The pressure at which MgCdSn2O6 (R3) reaches a target band gap

The aim is to find the pressure at which the band gap of MgCdSn2O6 (R3) reaches 1.781 eV, to within 0.010 eV. This is determined from calculations with PBEsol in Quantum ESPRESSO. The settings open to calculation are limited to 0, 2.5, 5 and 10 GPa.

The search begins at 0 GPa, which gives 1.706 eV. A value below the target from the first run, taken at an end of the range, leaves only one direction open. Next in that direction is 5 GPa, with a result of 1.852 eV. On a linear estimate from the two latest runs, the target lies near 2.6 GPa. The nearest setting is 2.5 GPa, giving 1.782 eV. As this is within the tolerance around the target, the search ends.